## Finding the strain along [110] under uniaxial stress that gives Ni3Pt (Cu3Au type) a target density

For Ni3Pt (Cu3Au type), we look for the strain along [110] under uniaxial stress that gives a density of 13.307 g/cm³ within 0.010 g/cm³, using PBEsol calculations in Quantum ESPRESSO. Runs are possible only at -1.5, 0, +1.5 and +3 %, and the search therefore stays within this set.

We begin with a run at 0 %. It gives 13.221 g/cm³.

So far the value is too low. We know that stretching a crystal usually lowers its density. The next run therefore uses -1.5 % and returns 13.305 g/cm³. This is close enough to the target of 13.307 g/cm³, and the protocol ends after two runs.